The goal here is to find the biaxial strain in the (001) plane at which SnSiO4 (Cmmm) has a maximum zone-centre phonon frequency without LO shift of 837.4 cm⁻¹, within 2.0 cm⁻¹. We answer this with PBEsol, using VASP 6.6.1. The runs can only be made at the following settings: -1.5, -1, -0.5 and 0 %.

We start at 0 %. This gives 826.3 cm⁻¹. The first run was made at an extreme setting, and the result was below the target. This leaves settings on one side only. We therefore try -0.5 % next and obtain 836.7 cm⁻¹. That is close enough to 837.4 cm⁻¹, and no further runs are needed.